For ZrTi2GeO8 (Cm), we want a lattice parameter b of 3.795 Å (within 0.002 Å) and ask which pressure gives it. Calculations with r2SCAN in VASP were used to find out. The calculations could be done at 0, 2.5, 5 and 10 GPa only.

At 10 GPa, the result is 3.764 Å.

Since pressure usually shortens the lattice parameters and our value was too low, it made sense to try 2.5 GPa next. That run gave 3.796 Å.

We stopped here, since this result is within the tolerance. In total the search took two runs.

If we interpolate between our runs, the value would be exactly 3.795 Å at roughly 2.73 GPa.